The task: find the biaxial strain in the (11-20) plane at which Li8PbO6 (R-3) has a mean nearest-neighbour distance of 1.927 Å, give or take 0.001 Å. Each trial is a PBEsol calculation run in SIESTA 5.4.2. Keep in mind that results can be obtained for -3, -2, -1 and 0 % only, so those are the settings we can check.

We start at -2 %. The result is 1.933 Å. So far the result is too high. Here it helps that stretching a crystal usually moves its atoms apart. Following that, we move to -3 %, which gives 1.927 Å. This meets the target of 1.927 Å within the tolerance, which took two runs in all.